Finding the biaxial strain in the (0001) plane at which HfCdB2O6 (R-3) has a given density

Exercise: at which biaxial strain in the (0001) plane does the density of HfCdB2O6 (R-3) reach 5.959 g/cm³, within 0.007 g/cm³? We answer this with calculations using MACE-MPA-0 in MACE. Only the following settings can be computed: 0, +0.8, +1.6 and +2.4 %.

The first run is at 0 %. It gives 6.048 g/cm³.

We have a value that is too high. It is known that stretching a crystal usually lowers its density. This points to +1.6 % as the next setting. That run gives 5.955 g/cm³. This value is close enough to the target of 5.959 g/cm³. The search stops here.